Here the task is to find which strain along [001] under uniaxial stress gives ScAlO3 (Pnma) a density of 4.26 g/cm³, within 0.01 g/cm³, and PBEsol calculations in VASP do the work. We're limited here, because the only settings available for a run are -3, -1.5, 0, +1.5 and +3 %.

First we try 0 %. That gives 4.29 g/cm³. The value so far is too high, and since stretching a crystal usually lowers its density, the next setting to try is +1.5 %, which gives 4.26 g/cm³. This lands close enough to 4.26 g/cm³, so we are done after two runs.